Finding the thickness of a film with (110) faces that gives TiN (rock salt) a set density of states near the Fermi level

The question is which thickness of a film with (110) faces brings the density of states near the Fermi level of TiN (rock salt) to 0.56 states/eV per atom, within 0.01 states/eV per atom. Each run uses PBE in VASP 6.6.1. Available settings for runs: 4.5, 7.5, 10.5 and 13.5 Å, and none in between.

A first calculation at 7.5 Å yields 0.52 states/eV per atom.
Too low so far. With a single run the direction is unknown, so 13.5 Å is tried next: 0.44 states/eV per atom.
The change moved the result away from the target. At 4.5 Å, on the opposite side, it is 0.56 states/eV per atom.
That is close enough to 0.56 states/eV per atom, within tolerance, so no further run is made.